Strain along [001] under uniaxial stress as a handle on the volume per atom of AlGa7As5P3 (Cm)

In this exercise, the strain along [001] under uniaxial stress is varied until the volume per atom of AlGa7As5P3 (Cm) lies within 0.030 Å³ of 22.762 Å³. The volume per atom is calculated with GFN1-xTB in tblite. Keep in mind that calculations are possible at -3, -1.5, 0, +1.5 and +3 % only.

Starting at 0 %, the result is 23.102 Å³. So far the result is too high, and it is known that stretching a crystal usually gives it more volume. The search therefore continues with −1.5 % and obtains 22.943 Å³. Next, a linear estimate from the last two runs gives about −3.2 %, so the run is made at −3 %. It gives 22.781 Å³. With this, the result is within the tolerance and we stop after three runs.